The aim here is to find the pressure at which the density of LaFeAsO (P4/nmm) reaches 6.94 g/cm³, within 0.02 g/cm³. The calculations use PBE in VASP. The settings available for the runs were 0, 2, 4 and 6 GPa, and no others.

The first run, at 0 GPa, gives 6.81 g/cm³.

The value so far is too low. Since pressure raises the density, the next setting should lie on the side that corrects this, so we try 4 GPa, which gives 7.09 g/cm³.

From the last two runs, a linear estimate gives about 1.9 GPa. We take the nearest available setting, 2 GPa, and obtain 6.95 g/cm³.

The result is within the tolerance, so the search is complete after three runs in total.